We seek the pressure at which CdSnO2 (P4/nmm) has a lattice parameter a of 4.0274 Å, to within 0.0010 Å. The answer comes from PET-OMat-S+D3(BJ) calculations run in UPET 0.3.1. No settings other than 0, 0.5, 1 and 1.5 GPa can be run.

The initial run is made at 0 GPa and gives 4.0525 Å. The value so far is too high. It is known that pressure usually shortens the lattice parameters. The next run therefore uses 0.5 GPa, which gives 4.0434 Å. The last two runs define a straight line that meets the target at roughly 1.38 GPa. The setting 1.5 GPa lies closest to this. It gives 4.0271 Å. The target of 4.0274 Å is thus met within the tolerance. The search ends after three runs.